Which of 14 crystals of three elements has a density of 3.44 g/cm³, within 0.20 g/cm³? To find out, we run r2SCAN calculations in GPAW, one candidate per run.

Here is the mean atomic mass of each candidate, which is already known:

| candidate | structure | mean atomic mass (u) |
|---|---|---|
| Sn2SeS | P4/mmm | 87 |
| GaInS3 | P6_3/mmc | 56 |
| Sr2In2O5 | Ima2 | 54 |
| Si7GeC6 | Cm | 24 |
| In2CdTe4 | P1 | 122 |
| BaClF | P4/nmm | 64 |
| In2CdSe4 | P-42m | 94 |
| RbIn6Au4 | P-6m2 | 142 |
| SiGeSn2 | P-4m2 | 85 |
| In4Ni3Ag | Im-3m | 93 |
| Zr3W2N5 | P-6m2 | 71 |
| ScNiBi | half-Heusler | 104 |
| SrHfO3 | cubic perovskite | 63 |
| Cu3PS4 | Pm | 44 |

So for crystals of three elements, earlier results say the mean atomic mass and the density mostly rise together. A higher mean atomic mass tends to mean a higher density, and we pick on that basis.

Our first calculation is for GaInS3, which comes to 4.39 g/cm³. The result exceeds the target, and the search turns to a lower mean atomic mass. The choice is Cu3PS4, at 44 u, which yields 4.12 g/cm³. The value is too high. A crystal with a lower mean atomic mass is taken next, Si7GeC6 (24 u), and gives 3.33 g/cm³. So this is the crystal we were looking for.